The question is which of 11 crystals that contain aluminium reaches a formation energy of -0.454 eV/atom to within 0.090 eV/atom. Candidates are calculated one after another with PBEsol in the unnamed code.

The candidates and their mean nearest-neighbour distance, as obtained in earlier calculations, are set out below.

| candidate | mean nearest-neighbour distance (Å) |
|---|---|
| TaAl10W (P312) | 2.75 |
| InAlN2 (P4/mmm) | 2.20 |
| Al3CuIr (P3m1) | 2.48 |
| AlCuPt (P3m1) | 2.54 |
| Y2Al2InN5 (R3m) | 2.24 |
| Ba2AlSbO6 (P4/mmm) | 2.13 |
| LaAlO3 (R-3c) | 2.02 |
| TaAl2SbO8 (Cm) | 1.86 |
| Hf3Ta3Al2C4 (P3m1) | 2.32 |
| Al3CoNi2 (P-3m1) | 2.45 |
| Al3GaInSb5 (R3m) | 2.67 |

Within crystals that contain aluminium, the mean nearest-neighbour distance and the formation energy have so far tended to rise together, those with a larger mean nearest-neighbour distance mostly having a higher formation energy. This informs the selection.

Hf3Ta3Al2C4 is calculated first, giving a formation energy of -0.744 eV/atom. Too low. Moving to a larger mean nearest-neighbour distance, the search takes Al3CoNi2, whose mean nearest-neighbour distance is 2.45 Å, and obtains -0.632 eV/atom. The last two results, taken on a straight line, point to a mean nearest-neighbour distance of about 2.66 Å. The next candidate is therefore Al3GaInSb5 (2.67 Å), giving -0.096 eV/atom. On a linear estimate the target corresponds to a mean nearest-neighbour distance of about 2.52 Å. Among those left, AlCuPt lies closest with 2.54 Å. Its result is -0.345 eV/atom. A straight line through the last two results puts the target at a mean nearest-neighbour distance of about 2.48 Å. Of the remaining candidates, Al3CuIr (2.48 Å) comes nearest, and it gives -0.578 eV/atom. After five runs, the search was stopped. The selection rule, applied to the data collected, places the required mean nearest-neighbour distance between 2.48 Å and 2.54 Å. No untried candidate lies within these bounds. Nearest result: AlCuPt, with -0.345 eV/atom.